The aim was to identify, among 12 crystals that contain zirconium, a crystal whose Fermi velocity equals 5.3 ×10⁵ m/s to within 0.1 ×10⁵ m/s. Calculations at the PW91 level were run with GPAW for one candidate at a time. The calculations were based on structures relaxed in advance with PBEsol.

The mean atomic mass was available for every candidate in advance and is tabulated below.

```
candidate  structure  mean atomic mass (u)
ZrMoN2        P4/mmm                 53.80
ZrCrN2        P4/mmm                 42.81
ZrWC2          P-6m2                 74.77
ZrS           P4/nmm                 61.64
ZrCu          P4/nmm                 77.39
ZrAg          P4/nmm                 99.55
ZrCu       CsCl type                 77.39
ZrMoN2         P-3m1                 53.80
ZrC        rock salt                 51.62
ZrRuN2        P4/mmm                 55.08
ZrTiN2        P4/mmm                 41.78
ZrHf         WC type                134.86
```

Among crystals that contain zirconium, a higher mean atomic mass has mostly been found together with a lower Fermi velocity in earlier results. The choice of the next candidate is guided by this.

The search was started with ZrCu (P4/nmm). Its Fermi velocity was found to be 4.7 ×10⁵ m/s. The value falls short of the target. Accordingly, ZrS, whose mean atomic mass is lower at 61.64 u, was calculated next and yielded 5.3 ×10⁵ m/s. The target of 5.3 ×10⁵ m/s is thus met within the tolerance, and the search is concluded after two runs.